## Finding the biaxial strain in the (0001) plane at which Zr2HfCrF12 (R-3m) reaches a target volume per atom

At what biaxial strain in the (0001) plane is the volume per atom of Zr2HfCrF12 (R-3m) equal to 17.962 Å³, within 0.005 Å³? We answer with PBEsol runs in VASP 6.6.1. Only the settings 0, +1.2, +2.4 and +3.6 % can be used for runs.

Start at 0 %: the result is 17.881 Å³.

Because stretching a crystal usually gives it more volume, a result that is too low calls for +2.4 % next. It gives 17.962 Å³. This matches 17.962 Å³ within the tolerance, which ends the search.